Selecting crystals that contain cadmium by formation energy

Among 14 crystals that contain cadmium, the target is a formation energy of −1.9023 eV/atom to within 0.0600 eV/atom. Calculations use PBEsol in the unnamed code and treat one candidate at a time.

The table below lists the mean nearest-neighbour distance of every candidate, taken from earlier calculations.

| candidate | structure | mean nearest-neighbour distance (Å) |
|---|---|---|
| Cd8Cu3Pt | Pm-3m | 2.6782 |
| HfCd3 | I4/mmm | 3.0408 |
| MgZnCd2O4 | Amm2 | 2.0293 |
| CaZn5CdPt5 | P3m1 | 2.6455 |
| K2ZnCdAs2 | P-6m2 | 2.8607 |
| ZnCd3SeS3 | Ima2 | 2.4237 |
| Cd3Ni3Se4 | Pm | 2.4526 |
| MgCd4Te3Se2 | R3m | 2.6869 |
| Cd3HgSe4 | R-3m | 2.8134 |
| CdPbTeS | Pmm2 | 2.9369 |
| Mg2ZnCdO4 | P-4m2 | 2.0032 |
| MgZn3In6Cd6 | P1 | 2.8648 |
| CdAg2PbTeS3 | Cm | 2.5339 |
| Na3Li3CdBr8 | C2/m | 2.7966 |

The search draws on a trend seen earlier for crystals that contain cadmium: a larger mean nearest-neighbour distance mostly comes with a higher formation energy.

1. The search begins with MgZnCd2O4, which gives −1.5121 eV/atom.
2. Too high. Next is Mg2ZnCdO4, whose mean nearest-neighbour distance is smaller at 2.0032 Å. Result: −1.9290 eV/atom.

This value matches the target of −1.9023 eV/atom within the tolerance, so the search ends with this crystal.